Target: in-plane stress of Ti2CO2 (I-4m2) equal to 1.88 GPa ± 0.20 GPa, varying the biaxial strain in the (110) plane. Method: PBE+D3(BJ), run in VASP 6.6.1. Only the settings -2.4, -1.2, +1.2 and +2.4 % can be computed.

The first run, at -2.4 %, gives -2.59 GPa. The setting -1.2 % is chosen next, since the value so far is too low and more stretching needs more tensile stress. The calculation at -1.2 % gives -1.20 GPa. From the last two runs a linear estimate gives about +1.5 %, so the next run is at +1.2 %, the nearest setting to it. It returns 1.05 GPa. A straight line through the two most recent runs puts the target at roughly +2.1 %. The next run uses +2.4 %, the closest possible setting, and yields 1.97 GPa. The result lies within the tolerance, so the search ends here.